Locating a target electron affinity among films that contain aluminium

This search covers 12 films that contain aluminium, and the aim is an electron affinity of 4.658 eV within 0.080 eV. Candidates are calculated one by one with PBEsol in CP2K 2026.2. Before these calculations, all structures were relaxed with r2SCAN. The table below lists the band gap for each candidate, taken from earlier calculations.

```
candidate	crystal structure	film	band gap (eV)
Al5As3P2(11-20)	R3m	7.9 Å	1.2
Al2Se3(010)	Cc	6.7 Å	2.0
Al2In3As3P2(010)	Cm	4.1 Å	1.8
Al2InSb3(100)	I-4m2	8.9 Å	0.7
AlGaIn3P5(11-20)	R3m	4.0 Å	1.9
Al2PN(11-20)	R3m	6.9 Å	1.3
Li5AlO4(010)	Pmmn	12.8 Å	3.3
Al4GaSb2As3(11-20)	R3m	8.3 Å	0.8
LaAlO3(11-20)	R-3c	10.7 Å	3.5
NbAlO4(001)	C2/m	18.5 Å	3.2
AlInCu2O4(10-10)	P-3m1	8.0 Å	0.2
Al3SbPN(010)	Cm	5.4 Å	0.4
```

In earlier results for films that contain aluminium, the electron affinity is mostly smaller where the band gap is larger. This is used to choose the next candidate. Starting with Li5AlO4(010), the calculation gives 1.591 eV. With the result too low, AlInCu2O4(10-10) is chosen for its smaller band gap of 0.2 eV. It yields 4.645 eV. That value lies close enough to 4.658 eV, and this crystal ends the search after two runs.